At which pressure does the lattice parameter a of CoNiRu2Si8 (R3m) come to 3.79 Å, within 0.01 Å? I used MACE-MPA-0 calculations in MACE to find out. I can only run the calculation at the following settings: 0, 4, 8 and 12 GPa.

The first run, at 0 GPa, gives 3.86 Å.
The current value is too high. From physics, pressure usually shortens the lattice parameters. The next setting is therefore 8 GPa, and there the value is 3.79 Å.
This is within the tolerance, so I ended the search here.